The question here is at which pressure the density of ZnGeSeC (I2_12_12_1) comes to 6.3 g/cm³, to within 0.1 g/cm³. Calculations with PBEsol in Quantum ESPRESSO are used to find it. For this question, results are available only for 0, 5, 10 and 20 GPa.

We start with 0 GPa and obtain 5.7 g/cm³.

The result is too low. Physics helps with the next choice here: pressure raises the density. Following this, we move to 10 GPa, which gives 6.2 g/cm³.

That lies close enough to the target of 6.3 g/cm³, and the search is complete after two runs.